## Screening of crystals of three elements for a target formation energy

Which of 11 crystals of three elements has a formation energy of −2.99 eV/atom, within 0.10 eV/atom, is determined by calculating the formation energy for one candidate at a time with PBE in VASP. Values of mean nearest-neighbour distance from earlier calculations are available for all candidates. They are given below.

| candidate | structure | mean nearest-neighbour distance (Å) |
|---|---|---|
| KInRh | half-Heusler | 2.96 |
| Fe4Co3Pt | P4/mmm | 2.47 |
| CoMoSi4 | Cmmm | 2.54 |
| MnRuSn4 | I422 | 2.81 |
| HfSiO4 | Ima2 | 1.73 |
| AlGa3P4 | P-43m | 2.38 |
| ZrHf3O8 | C2/c | 2.06 |
| Lu2Fe3Si5 | Ibam | 2.41 |
| ZnAl3Co12 | P4/mmm | 2.53 |
| CrMoB2 | I4_1md | 2.03 |
| Tl3As5O9 | P31m | 1.92 |

A trend is known from earlier results for crystals of three elements: a larger mean nearest-neighbour distance mostly goes with a higher formation energy. It is applied here to guide the choice.

The formation energy of ZnAl3Co12, taken first, comes out as −0.11 eV/atom. As the last value lies above the target, HfSiO4, with a smaller mean nearest-neighbour distance of 1.73 Å, follows. It yields −3.02 eV/atom. This crystal is therefore the one sought, and the search ends after two runs.